**Finding the biaxial strain in the (0001) plane at which GaIn3O6 (R3) reaches a target density**

The aim is to find the biaxial strain in the (0001) plane at which GaIn3O6 (R3) has a density of 7.27 g/cm³, to within 0.01 g/cm³. I use r2SCAN+D3(BJ) in the unnamed code. The settings I can compute are limited to -1.2, 0, +1.2 and +2.4 %.

At 0 %, the result is 7.18 g/cm³.

So far the result is too low. Because stretching a crystal usually lowers its density, the next run used −1.2 %. It gives 7.27 g/cm³.

This meets the target within the tolerance, which ends the search after two runs.